The question here is at which biaxial strain in the (010) plane the mean nearest-neighbour distance of Ga3InO6 (Cm) reaches 1.910 Å, within 0.002 Å. We'll answer it with MACE-MPA-0 calculations in MACE. The runs are limited to 0, +1.5, +3 and +4.5 %, with nothing in between.

Starting at 0 %, we get 1.907 Å.

We know that stretching a crystal usually moves its atoms apart. With the current value too low, the sensible next step is +1.5 %, and that gives 1.916 Å.

So the search ends without a match. The settings 0 % and +1.5 % sit next to each other and bracket 1.910 Å, yet both miss the tolerance. The best we have is 0 % with 1.907 Å, and interpolating linearly puts the target at roughly +0.5 %.